The goal was to identify which of 14 sheets that contain tellurium has an interlayer binding energy of 0.3599 J/m² to within 0.0200 J/m². For this purpose, the interlayer binding energy was calculated with PBE+D3(BJ) in GPAW 26.7.0, one candidate after another. The following table gives, for each candidate, the layer spacing known from earlier calculations.

| candidate | form | layer spacing (Å) |
|---|---|---|
| BiAsTeSe2 | turned 180°, Te over Se | 10.48 |
| MoTe2 | turned 180°, Te over Mo | 6.84 |
| ZnSnTe2 | turned 180°, Te over a hollow | 8.04 |
| TiTeSe | turned 180°, Se over Te | 6.90 |
| Tl2GePbTe2 | turned 180°, Te over Tl | 12.14 |
| In2TeSe | parallel, Se over Te | 9.35 |
| WTeSe | turned 180°, Te over W | 6.63 |
| Sb2Te2Se | turned 180°, Se over Sb | 9.95 |
| TiTe2 | parallel, Te over Ti | 6.76 |
| Al2TeSe | parallel, Se over Te | 9.00 |
| VTe2 | parallel, Te over a deeper Te | 6.49 |
| WTeS | parallel, S over Te | 7.09 |
| ScSbTeSe2 | parallel, Te over a deeper Se | 9.61 |
| ZrTe2 | turned 180°, Te over Te | 7.35 |

Since earlier results for sheets that contain tellurium show that a lower interlayer binding energy is mostly found where the layer spacing is larger, the search was directed accordingly. For the first candidate, BiAsTeSe2, we obtain an interlayer binding energy of 0.2506 J/m². The value falls short of the target, and we therefore selected Al2TeSe, whose layer spacing of 9.00 Å is smaller. Its calculation gives 0.1842 J/m². The result for Al2TeSe did not follow the expected trend and moved away from the target, a reminder that the layer spacing is not all that matters. The search went on from there. As the value lies below the target, the search continued with TiTe2, which has a smaller layer spacing of 6.76 Å and gives 0.5111 J/m². A straight line through the last two results puts the target at a layer spacing of about 7.80 Å. Of the candidates left, ZnSnTe2 comes nearest, with 8.04 Å. It gives 0.3557 J/m². With agreement within the tolerance, this crystal is the one sought, found after four runs.